We have 13 crystals of space group Cmm2 to choose from. We want one with a shear modulus of 122.60 GPa, give or take 3.00 GPa. Each candidate is calculated in turn with PET-OMat-S in UPET 0.3.1. Here is the formation energy of each candidate, as found in earlier calculations.

\begin{tabular}{lr}
\hline
candidate & formation energy (eV/atom) \\
\hline
Ca2MgZnI2N2 & -0.7667 \\
Li3NbTe2S2 & -0.8781 \\
TaNbWMo3 & -0.0631 \\
Cr5W3 & 0.1153 \\
ZrFe3Mo3Si6 & -0.3255 \\
Nb3W4Mo & -0.0159 \\
Mg3Zn3Cd2S8 & -0.9907 \\
NaSc3HgSb2As2 & -0.4072 \\
TiTaW2 & -0.0066 \\
Y3ZnTlAs2P2 & -0.7933 \\
TaNbAlMo3 & -0.0928 \\
NbMo & -0.0470 \\
Na3LiBr2Cl2 & -1.7670 \\
\hline
\end{tabular}

To choose, we use what earlier results show for crystals of space group Cmm2. Those with a higher formation energy mostly have a higher shear modulus as well.

We start with NaSc3HgSb2As2. The result is 10.64 GPa. We are below the target. So we look for a higher formation energy. Cr5W3, at 0.1153 eV/atom, gives 124.46 GPa. This is the crystal we were looking for.